For Zr3HfS8 (P-4m2), the lattice parameter c is to reach 12.3297 Å, within 0.0100 Å. The pressure needed for this is found with PBEsol calculations in VASP. Runs are available only at 0, 1.5, 3 and 6 GPa.

The search starts at 0 GPa. This gives 12.5961 Å.

So far the value is too high. It is known that pressure usually shortens the lattice parameters. The search therefore moves to 1.5 GPa, which gives 12.5202 Å.

A straight line through the last two points crosses the target at about 5.3 GPa. The run at 6 GPa, the nearest setting, gives 12.3275 Å.

The search ends here. At 6 GPa, the value is 12.3275 Å, within the tolerance. It took three runs.